The question is at which pressure the lattice parameter b of W3MoO12 (Pmm2) reaches 10.53 Å, within 0.01 Å. I answered it with r2SCAN calculations in VASP. The set of possible settings is fixed: 0, 4, 8 and 12 GPa.

A first calculation at 0 GPa returns 10.63 Å. So far the value is too high. The next setting follows from the fact that pressure usually shortens the lattice parameters, which points to 8 GPa. Its result is 10.53 Å. That is within the tolerance, so the search stops here.